**Finding the biaxial strain in the (0001) plane that gives AlInCu2O4 (P-3m1) a target strain normal to the plane**

I look for the biaxial strain in the (0001) plane that gives AlInCu2O4 (P-3m1) a strain normal to the plane of −0.643 %, within 0.080 %. Method: PBEsol, run in VASP. I can only run the calculation at -1.6, -0.8, +0.8 and +1.6 %.

Starting point −0.8 %. Result: 0.402 %. The value so far is too high. Since a crystal that is stretched in a plane usually gets thinner across it, I moved to +1.6 %, which gave −0.790 %. Bracketed by −0.8 % and +1.6 %. I try +0.8 %, which lies between, and get −0.395 %. No setting meets the tolerance. The target lies between the results of +0.8 % and +1.6 %, but neither is close enough. The closer one is +1.6 %, with −0.790 %. A straight line between the two results reaches −0.643 % at about +1.30 %.

The runs described above, in the order they were made:

<table>
<tr><th>strain (%)</th><th>normal strain (%)</th></tr>
<tr><td>−0.8</td><td>0.402</td></tr>
<tr><td>1.6</td><td>−0.790</td></tr>
<tr><td>0.8</td><td>−0.395</td></tr>
</table>